**Exercise: the volume per atom of KTaO3 (cubic perovskite) as a function of the biaxial strain in the (001) plane**

Problem: at which biaxial strain in the (001) plane does the volume per atom of KTaO3 (cubic perovskite) reach 12.352 Å³, within 0.030 Å³? We answer this with PBEsol calculations in Quantum ESPRESSO. Calculations are available only at the following settings: -1.6, -0.8, 0, +0.8 and +1.6 %.

We begin at −0.8 % and obtain 12.508 Å³. So far the result is too high. We know that stretching a crystal usually gives it more volume. Following that, the next run uses −1.6 % and yields 12.342 Å³. Since this result is within the tolerance of the target, no further run is needed.